**Sn (diamond): share of Sn replaced by C required for a target lattice parameter a**

The task is to find the share of Sn replaced by C that brings the lattice parameter a of Sn (diamond) to 5.025 Å, within 0.200 Å, with r2SCAN-L calculations in VASP 6.6.1. Runs could be performed at 0, 12.5, 50, 87.5 and 100 % and at no other settings.

Starting at 12.5 %, the result is 6.224 Å.

The value is too high, but one run cannot show the direction. A second run at 87.5 % gives 4.026 Å.

Drawn through the last two runs, a straight line meets the target at about 53 %. The next run is at 50 %, the nearest setting, and gives 5.061 Å.

The search thus ends after three runs, the target of 5.025 Å being met within the tolerance.